Target: a maximum zone-centre phonon frequency without LO shift of 805 cm⁻¹ ± 10 cm⁻¹. Candidates: 14 crystals that contain strontium. Method: MACE-MPA-0, MACE 0.3.16, one candidate per run. Known mean atomic mass of the candidates:

\begin{tabular}{lrr}
\hline
candidate & structure & mean atomic mass (u) \\
\hline
Ba2SrTi3O9 & P-3m1 & 43.32 \\
SrCaSn2O6 & I-42m & 46.11 \\
Sr2LaZrO6 & Fm-3m & 50.14 \\
SrSc2ZrO6 & P4/mmm & 36.48 \\
SrSnBi2O6 & R32 & 72.03 \\
SrCaScTcO6 & F-43m & 36.56 \\
Sr2HfPbO6 & Fm-3m & 65.69 \\
Ba3SrHf2O8 & Amm2 & 70.33 \\
BaSrScSbO6 & R3 & 48.77 \\
SrMgTi2O6 & I-42m & 30.37 \\
SrLuGaO4 & I4mm & 56.62 \\
Sr2RuBiO6 & Fm-3m & 58.13 \\
Sr3SiS & P3m1 & 64.60 \\
K2SrSb2O7 & I4/mmm & 43.44 \\
\hline
\end{tabular}

Earlier work on crystals that contain strontium shows that a higher mean atomic mass is mostly found together with a lower maximum zone-centre phonon frequency without LO shift, and this is used to direct the search.

The calculation of K2SrSb2O7, as first candidate, yields 694 cm⁻¹. The result falls short of the target. The next candidate therefore has a lower mean atomic mass: SrSc2ZrO6 (36.48 u), which gives 831 cm⁻¹. Linear estimate from the last two results: a mean atomic mass of about 37.80 u. The closest candidate left is SrCaScTcO6, at 36.56 u, which gives 804 cm⁻¹. The search stops at SrCaScTcO6, whose result of 804 cm⁻¹ meets the target. Total: three runs.